### Tuning the shear modulus of AlSb (zinc blende) by share of Sb replaced by P

The question is which share of Sb replaced by P gives AlSb (zinc blende) a shear modulus of 43.1 GPa, within 0.7 GPa. It was answered by calculations with PET-OMAD-S in UPET. Bear in mind that we can only look at 0, 25, 50, 75 and 100 %, since those are the settings for which runs can be done here.

Starting from 50 %, the first result is 33.4 GPa. Too low so far, and one point is not enough to choose a direction. The second run, at 25 %, gives 29.6 GPa.

The last step went the wrong way, so the next run is at 75 %, on the other side. It gives 36.8 GPa. The change went the right way but too little. Pushing on to 100 % gives 42.9 GPa. That meets the target within the tolerance, which ends the search after four runs.